Matching a wanted effective hole mass within crystals that contain magnesium

Among 13 crystals that contain magnesium, find one with an effective hole mass of 0.828 mₑ (tolerance 0.040 mₑ). Calculations: PBE in SIESTA 5.4.2, one candidate per run. Previous calculations provide the minimum direct gap for each candidate, listed below.

| candidate | minimum direct gap (eV) |
|---|---|
| Li2Mg2Pb2O5 (P-3m1) | 0.740 |
| MgHgS2 (P-4m2) | 1.301 |
| Mg2Zn2TeSeS2 (P1) | 1.601 |
| Mg3Te2Se (P-6m2) | 1.065 |
| Mg5SeS4 (R3m) | 2.625 |
| Y2MgTe4 (P-6m2) | 1.026 |
| Sr2Li2Mg2O5 (P-3m1) | 3.599 |
| Mg3Zn5O8 (P3m1) | 1.339 |
| CsMgF3 (cubic perovskite) | 6.583 |
| MgTa2SnO8 (Amm2) | 2.292 |
| Mg2TiSnO6 (P4/mmm) | 1.957 |
| MgZn4O5 (R3m) | 1.107 |
| MgZnO2 (Pm) | 1.809 |

Among crystals that contain magnesium, those with a larger minimum direct gap have mostly had a larger effective hole mass in earlier results. That guides which candidate to try.

First candidate MgZn4O5, result 0.582 mₑ. As the value fell short of the target, Mg2TiSnO6, whose minimum direct gap is larger at 1.957 eV, was calculated next and gave 1.407 mₑ. Joining the last two results by a straight line, the target falls at a minimum direct gap of about 1.360 eV. Next is Mg3Zn5O8, at 1.339 eV: 0.855 mₑ. This crystal fits, so the search stops.